Which share of Ta replaced by Nb gives Ta6CN2 (P-31m) the wanted bulk modulus

Using UPET 0.3.1 with PET-OMat-S, we vary the share of Ta replaced by Nb for Ta6CN2 (P-31m) until its bulk modulus comes to 245.3 GPa, within 2.0 GPa. We can run the calculation at 0, 33.3, 66.7, 83.3 and 100 %, but not at any other setting.

The search begins at 33.3 %, which gives 258.1 GPa. This is too high, and one run does not show which way to go. A second run at 83.3 % gives 238.3 GPa.

A linear estimate from the last two runs puts the target near 66 %. We run at 66.7 %, the closest available setting, and obtain 244.3 GPa. With this, the target is met and the search is complete.